To find the share of S replaced by Se that gives PbS (rock salt) a Young's modulus of 60.77 GPa (within 0.50 GPa), I ran UPET with PET-OMat-S at several settings. Keep in mind that the settings are limited to 0, 25, 50, 75 and 100 %.

The starting point was 25 %, which gave 63.70 GPa.

The value was too high. With one point I didn't know the direction, so I tried 75 %. That gave 60.73 GPa. This lies within the tolerance of the target. The search took two runs.